Goal: among 9 crystals that contain copper, find one whose refractive index is 2.335 within 0.020. Method: r2SCAN calculations in the unnamed code, one candidate after another.

Earlier calculations give the minimum direct gap of each candidate, as listed below.

| candidate | structure | minimum direct gap (eV) |
|---|---|---|
| GaCuSiSe4 | I-4 | 1.88 |
| CuBC4N4 | P-43m | 3.59 |
| BeCu2SiSeS3 | Cm | 1.73 |
| LiTaCu2Se4 | P-42m | 2.10 |
| Y2ScCu3O6 | C2/m | 2.77 |
| LiTaCu2S4 | P-42m | 2.43 |
| CuScO2 | P6_3/mmc | 2.58 |
| Al3CuAs2Se2 | P-4m2 | 1.39 |
| Be2AlCuS4 | I-42m | 2.74 |

The choice is guided by earlier results for crystals that contain copper. In these, the crystals with a larger minimum direct gap mostly have a lower refractive index.

1. Starting with Y2ScCu3O6, we obtain 2.217.
2. The result is below the target. The next choice is a crystal with a smaller minimum direct gap: CuScO2, at 2.58 eV. It gives 2.346.

This result is within the tolerance, so this is the crystal being sought.